We search for the biaxial strain in the (100) plane that brings the density of Mg2SiSnAs4 (I-4) to 4.010 g/cm³ ± 0.008 g/cm³, using HSE06 in VASP. The accessible settings are limited to -2, -1, 0, +1 and +2 %.

The search begins at 0 %, with a result of 4.049 g/cm³.

The search moves to +2 %, because the value is too high and stretching a crystal usually lowers its density. The result there is 3.977 g/cm³.

A straight line through the two latest results crosses the target at roughly +1.1 %. With +1 % as the nearest available setting, the run gives 4.011 g/cm³.

The tolerance is met, and the search concludes.

Below is a list of all runs, from first to last.

\begin{tabular}{lr}
\hline
strain (\%) & density (g/cm³) \\
\hline
0 & 4.049 \\
2 & 3.977 \\
1 & 4.011 \\
\hline
\end{tabular}